We look for the pressure at which the mean nearest-neighbour distance of V3Si (Pm-3n) reaches 2.349 Å within 0.002 Å, and answer this with LDA calculations in GPAW 26.7.0. The available settings are 0, 4, 8 and 12 GPa, and no others.

At 0 GPa, the first run yields 2.375 Å. So far the result is too high, and pressure usually brings the atoms closer together. The search therefore continues with 8 GPa and obtains 2.348 Å.

This lies within the tolerance of the target, so the search ends. Between the runs, the value of exactly 2.349 Å corresponds to about 7.70 GPa.